Search for the biaxial strain in its plane that gives MoTe2 (single layer) the wanted band gap

At which biaxial strain in its plane does the band gap of MoTe2 (single layer) reach 1.08 eV, within 0.02 eV? This was determined with WC calculations in FLEUR MaX-R8.1. Before these calculations, the structures had been relaxed with LDA. At 0, +1, +2 and +4 %, and at no other setting, runs could be performed.

A value of 1.27 eV is obtained in the first run, at 0 %. Here the opening run sat at a limit of the range and came out too high. The search therefore turns to the remaining side, where +1 % gives 1.18 eV. A straight line through the last two runs reaches the target at about +2.1 %. The nearest available setting is +2 %, which gives 1.09 eV. That is close enough to 1.08 eV, and the search concludes after three runs.